## Strain along [010] under uniaxial stress and the volume per atom of Sc2AlIn2N5 (C2/m)

Question: at which strain along [010] under uniaxial stress does the volume per atom of Sc2AlIn2N5 (C2/m) reach 11.506 Å³, within 0.005 Å³? Calculations with CHGNet 0.3.0 in the chgnet package answer it. The calculations can be done at -0.75, 0, +0.75 and +1.5 % and at no other setting.

The search begins at 0 %, with a result of 11.539 Å³. Because stretching a crystal usually gives it more volume and the current value is too high, the next setting to try is −0.75 %. This yields 11.504 Å³. The result is close enough to the target 11.506 Å³. No further run is needed. For exactly 11.506 Å³, interpolation gives about −0.707 %.